This search targets a volume per atom of 13.390 Å³ (within 0.005 Å³) for ScIn2Cu3O6 (C2/m) by varying the strain along [010] under uniaxial stress. All runs use PBEsol in VASP. The settings available to me were 0, +0.5, +1 and +1.5 %, and I have no results in between.

I begin at 0 %, where I find 13.354 Å³.

At this point my result was too low. It is known that stretching a crystal usually gives it more volume, so the next setting I chose was +0.5 %, and it yielded 13.387 Å³. This matches the target of 13.390 Å³ within the tolerance, so I stopped the search after two runs.